## Screening crystals that contain gallium for a desired elastic constant C11

The question considered here is which of 10 crystals that contain gallium reaches an elastic constant C11 of 89.41 GPa to within 4.00 GPa. Calculations in UPET with PET-MAD-S 1.6 address it, candidate by candidate.

Earlier calculations provide the formation energy for every candidate. These values are collected below.

| candidate | structure | formation energy (eV/atom) |
|---|---|---|
| GaInSb2 | P-4m2 | -0.218 |
| AlGaIn2N4 | P3m1 | -0.539 |
| Ga3InSb2N2 | R3m | 0.107 |
| Al2Ga3Sb3As2 | R3m | -0.352 |
| AlGa2In3As6 | P3m1 | -0.413 |
| GaCuAu2 | Heusler | -0.086 |
| KMg2Ga | F-43m | 0.184 |
| ScGaAu | P6_3mc | -0.812 |
| GaInBiAs | R3m | -0.209 |
| GaIn6Sb7 | R3m | -0.229 |

Earlier results for crystals that contain gallium show that those with a higher formation energy mostly have a lower elastic constant C11. This tendency guides the choice of candidates here.

The search begins with GaCuAu2, for which the calculation gives 120.25 GPa.

This value is too high, so a crystal with a higher formation energy is considered next: Ga3InSb2N2, whose formation energy is 0.107 eV/atom. It gives 88.95 GPa.

The deviation from the target lies within the tolerance. This crystal is accordingly the one sought, found after two runs.